**On the biaxial strain in the (0001) plane required for a given band gap of ScAlGa2O6 (R3)**

This section seeks the biaxial strain in the (0001) plane that brings the band gap of ScAlGa2O6 (R3) to 4.420 eV within 0.020 eV, using a series of PBEsol calculations in VASP. The set of settings at which calculations were possible is limited to -2.25, -1.5, -0.75 and 0 %.

The first calculation, at 0 %, gives 4.086 eV. A value that is too low at an extreme setting leaves only one direction open. Accordingly, -0.75 % was examined next, and it gave 4.208 eV. A straight line through the last two results reaches the target at about -2.05 %. The nearest available setting is -2.25 %, which gives 4.420 eV. The target is thus reached within the tolerance, and the search ends here.